Here is the search for a volume per atom of 15.7 Å³, within 0.5 Å³, among 9 crystals of four elements. Each candidate was calculated in turn with MACE-MPA-0 in MACE. Below is the mean atomic mass of each candidate, which was known beforehand.

```
candidate,structure,mean atomic mass (u)
Mg2GeSnO6,C2/m,33.6
Fe2CuAuSb2,P-4m2,102.6
ZrTiGe2O6,Amm2,38.0
Sn4TeSe2S5,Cm,76.7
Al3GaAs2P2,Pm,45.3
Cd4Hg2Te5S,P3m1,126.7
VGaGeC,P3m1,51.3
BaSrHf2O6,Imm2,67.8
Cr4AlCuTe8,F-43m,94.2
```

Earlier results for crystals of four elements show that those with a higher mean atomic mass mostly have a larger volume per atom as well, so I used that to guide the choice.

Cd4Hg2Te5S came first and gave 35.3 Å³.

That is too high, so the next candidate needed a lower mean atomic mass: VGaGeC, with 51.3 u. It gave 15.4 Å³.

This one fits, and the search ended after two runs.